The lattice parameter c of LiGaS2 (I-42d) as a function of share of S replaced by Se

Calculations with rev-vdW-DF2 in CP2K serve to establish the share of S replaced by Se at which LiGaS2 (I-42d) attains a lattice parameter c of 11.053 Å, within 0.030 Å. The available runs are restricted to the settings 0, 25, 50, 75 and 100 %.

At 25 %, the first run yields 10.544 Å. As the value is too low and its dependence on the setting is not yet known, the next run is placed at 75 %. It gives 10.869 Å. The last step brought the result closer without reaching the target. A further step to 100 % gives 11.040 Å. The value is within the tolerance of the target, so the search stops here, after three runs in total.